### The net spin moment per atom across crystals of space group Fm-3m and a match to the target

My goal was to find, among 14 crystals of space group Fm-3m, one whose net spin moment per atom comes to 0.56 μB within 0.06 μB. I ran r2SCAN calculations in VASP 6.6.1 for one candidate at a time.

I already had the density of states near the Fermi level of every candidate from previous calculations, listed below.

```
candidate,DOS within 0.2 eV of the Fermi level (states/eV per atom)
Ba2ZnOsO6,0.460
Ba2HfRuO6,0.289
La2TiCoO6,0.471
Ba2FeBiO6,0.100
Ba2WMoO6,0.153
Ba2TiRuO6,0.218
La2TiFeO6,0.252
CoPb2TeO6,0.599
HfTiBr6,0.649
Co7Pt,0.820
Fe3Pb,1.016
FeIr7,0.710
Ru3Si,0.920
La2TiVO6,0.225
```

Earlier results for crystals of space group Fm-3m show that those with a higher density of states near the Fermi level mostly have a larger net spin moment per atom, so I used that to guide my choice. I started with La2TiVO6, whose net spin moment per atom came out at 0.29 μB. Too low. Next I took Ba2HfRuO6, whose density of states near the Fermi level is higher (0.289 states/eV per atom), and got 0.20 μB. The result for Ba2HfRuO6 moved away from the target, against the rule of thumb, so the density of states near the Fermi level clearly isn't all that counts. I carried on with the search. As the last result was too low, the search moved to a higher density of states near the Fermi level and took La2TiCoO6 (0.471 states/eV per atom), giving 0.30 μB. From a linear estimate based on the last two results, the target should be near a density of states near the Fermi level of 0.944 states/eV per atom. The closest remaining candidate is Ru3Si, at 0.920 states/eV per atom, which gave 0.76 μB. A linear estimate from the two latest results gives a density of states near the Fermi level near 0.725 states/eV per atom. I picked FeIr7, whose density of states near the Fermi level of 0.710 states/eV per atom is closest, and found 0.56 μB. So this is the crystal I was looking for, and I stopped after five runs.